The minimum direct gap across crystals that contain silicon: a search for one value

The task: find, among 12 crystals that contain silicon, a crystal whose minimum direct gap is 2.5 eV, within 0.2 eV. Each candidate gets its own B3LYP calculation in the unnamed plane-wave code. r2SCAN supplies the relaxed structures on which these calculations rest.

The table lists the mean atomic mass of each candidate, which we already know.

```json
[
  {"candidate": "CdCu2SiTe3Se (Cm)", "mean atomic mass (u)": 91.17},
  {"candidate": "TiSi3O8 (C2/m)", "mean atomic mass (u)": 21.68},
  {"candidate": "Si3SnO8 (C2/m)", "mean atomic mass (u)": 27.58},
  {"candidate": "Si3GeO8 (C2/m)", "mean atomic mass (u)": 23.74},
  {"candidate": "ZnCu2SiS4 (Pmn2_1)", "mean atomic mass (u)": 43.60},
  {"candidate": "CdCu2SiSeS3 (Cm)", "mean atomic mass (u)": 55.34},
  {"candidate": "ZnAu2SiS4 (Pmn2_1)", "mean atomic mass (u)": 76.96},
  {"candidate": "ZnAg2SiS4 (Pmn2_1)", "mean atomic mass (u)": 54.68},
  {"candidate": "Li2ZnSiS4 (Pmn2_1)", "mean atomic mass (u)": 29.45},
  {"candidate": "Na2La2Si3O10 (I4/mmm)", "mean atomic mass (u)": 33.41},
  {"candidate": "TiSi3O8 (P-4m2)", "mean atomic mass (u)": 21.68},
  {"candidate": "HfSi3O8 (C2/m)", "mean atomic mass (u)": 32.56}
]
```

The choice follows a trend seen in earlier results for crystals that contain silicon. Those with a higher mean atomic mass mostly have a smaller minimum direct gap. The first candidate is ZnAg2SiS4. It gives 2.9 eV. The value is too high. Next comes CdCu2SiSeS3, whose mean atomic mass of 55.34 u is higher, and it gives 2.4 eV. This is the crystal we are looking for, so the search stops here.